## Which of the crystals of space group Pmm2 that contain oxygen has the wanted shear modulus?

Here the question is which of 14 crystals of space group Pmm2 that contain oxygen reaches a shear modulus of 76.68 GPa, within 2.00 GPa. The candidates are calculated with SevenNet-l3i5 in SevenNet, one at a time. The following table shows the formation energy of the candidates, as found in earlier calculations.

| candidate | formation energy (eV/atom) |
|---|---|
| BaSrZr2O6 | -3.213 |
| Ba5SrGaBiO2 | -1.382 |
| BaSrTiSnO6 | -2.653 |
| BaZr2SnO6 | -2.805 |
| Li2TaNbO6 | -2.529 |
| NaYZr2O6 | -3.049 |
| BaCaHf2O6 | -3.326 |
| BaCaZr2O6 | -3.178 |
| BaSrZrTiO6 | -3.161 |
| CaTi2PbO6 | -2.725 |
| TiSnPb2O6 | -1.840 |
| Cs2TaNbO6 | -2.482 |
| Zr3NbO8 | -3.025 |
| BaZr2PbO6 | -2.824 |

Among crystals of space group Pmm2 that contain oxygen, earlier results show a general pattern: where the formation energy is higher, the shear modulus is mostly lower. This helps guide the search. For the first candidate, Li2TaNbO6, the shear modulus is 56.82 GPa. Below the target: a lower formation energy is needed, and Zr3NbO8, at -3.025 eV/atom, gives 40.62 GPa. The result for Zr3NbO8 moved away from the target, against the rule of thumb. So the formation energy is not all that counts. The search continues. As the value falls short of the target, a crystal with a lower formation energy is chosen next. This is BaCaHf2O6, at -3.326 eV/atom, and the result is 75.50 GPa. With this result the search ends: this crystal is the one that was looked for.